Exercise: at which strain along [110] under uniaxial stress does the volume per atom of K (bcc) reach 75.244 Å³, within 0.040 Å³? We answer this with MACE-MPA-0 calculations in MACE 0.3.16. Consider only -2, -1, 0, +1 and +2 %, since runs at any other setting are not possible here.

Start with 0 %. The result is 74.814 Å³.

With the value too low, the next setting is chosen on the side indicated by the fact that stretching a crystal usually gives it more volume. This is +1 %, and the result is 75.022 Å³.

From the last two runs, a linear estimate gives +2.1 %. The run at the nearest setting, +2 %, yields 75.243 Å³.

The tolerance is satisfied, and the search is complete.

The following table lists each run in turn, from first to last.

| strain (%) | volume per atom (Å³) |
|---|---|
| 0 | 74.814 |
| 1 | 75.022 |
| 2 | 75.243 |